We ask at which biaxial strain in the (001) plane the minimum direct gap of MgZnSe2 (P-4m2) reaches 1.711 eV, within 0.008 eV, and answer with PBEsol calculations in Quantum ESPRESSO. Runs are available at 0, +0.75, +1.5 and +2.25 % and at no other setting.

At 0 %, the first calculation yields 1.750 eV. With the first run at an end setting already too high, the search continues in the one direction left open. It tries +0.75 % and obtains 1.709 eV. That meets the target of 1.711 eV within the tolerance, and the search stops after two runs.